At which biaxial strain in the (0001) plane does the density of Al2GaInO6 (R3) come to 5.367 g/cm³, within 0.010 g/cm³? We answer this with PET-OMat-S calculations in UPET. Runs are available at -1.6, -0.8, 0, +0.8 and +1.6 % and at no other setting.

A first calculation at −0.8 % gives 5.549 g/cm³. The value so far is too high. Since stretching a crystal usually lowers its density, the search moves to +0.8 %, which gives 5.429 g/cm³. The linear estimate from the last two runs points to about +1.63 %, so we run at +1.6 %, the closest available setting. It yields 5.371 g/cm³. With this the search reaches 5.367 g/cm³ within the tolerance and stops.